**Adjustment of strain along [1-100] under uniaxial stress to reach a specified band gap for WMoSe2S2 (P-6m2)**

A target band gap of 0.919 eV for WMoSe2S2 (P-6m2), within 0.006 eV, is approached by varying the strain along [1-100] under uniaxial stress, with each run computed using HSE06@PBE in GPAW 26.7.0. Structural relaxation was performed separately, using r2SCAN+D3(BJ), before the properties were computed. Runs could be performed at -0.5, 0, +0.5 and +1 % only.

The search is started at 0 %, where 1.005 eV is obtained.

A value above the target is obtained, so a second point is required to establish the trend. At -0.5 %, 1.048 eV results.

From a straight line through the two most recent results, the target is expected at about +1.00 %. At +1 %, the nearest available setting, 0.921 eV is obtained.

This satisfies the target of 0.919 eV: at +1 %, a value of 0.921 eV is obtained after three runs.

The following table gives all runs described above, in the sequence in which they were carried out.

\begin{tabular}{lr}
\hline
strain (\%) & band gap (eV) \\
\hline
0 & 1.005 \\
-0.5 & 1.048 \\
1 & 0.921 \\
\hline
\end{tabular}